Which of 11 crystals that contain barium has a shear modulus of 32.9 GPa, within 3.0 GPa? We calculate the shear modulus one candidate at a time with PBE in the unnamed code.

From earlier calculations, the candidates have the following values of volume per atom.

```
candidate,structure,volume per atom (Å³)
Ba3SrSi8,R32,25.067
BaS2,C2/c,29.959
Ba3ZrSn2O9,P-3m1,14.723
BaSrZrTiO6,F-43m,13.649
BaSr,CsCl type,58.940
BaEu3O4,Pm-3m,17.703
Ba3ZrNb2O9,P-3m1,14.349
Ba2ZrNbO6,P4/mmm,14.557
BaLaCu2O6,P4/mmm,12.121
Ba2SiN2Cl2,C2/m,26.799
Ba3EuO4,Pm-3m,20.456
```

Since earlier results for crystals that contain barium mostly pair a larger volume per atom with a lower shear modulus, we choose candidates accordingly.

The first result, for BaS2, is 13.8 GPa.

Since the value falls short, we try Ba3SrSi8, whose volume per atom is smaller at 25.067 Å³. It gives 33.9 GPa.

The search ends here, since this crystal is the one that matches 32.9 GPa.